The task is to find the share of Zn replaced by Mg at which the volume per atom of ZnCN2 (I-42d) reaches 13.686 Å³, within 0.030 Å³. We answer this with r2SCAN calculations in VASP. You can pick from 0, 25, 50, 75 and 100 %, and no other settings are possible for the runs.

The first run, at 50 %, gives 13.414 Å³.

Too low so far. To see which way the value moves, we try 0 % and get 13.063 Å³.

A linear estimate from the last two runs points to about 89 %. We take 100 %, the closest available setting, and get 13.699 Å³.

That is close enough to 13.686 Å³, and the search ends after three runs.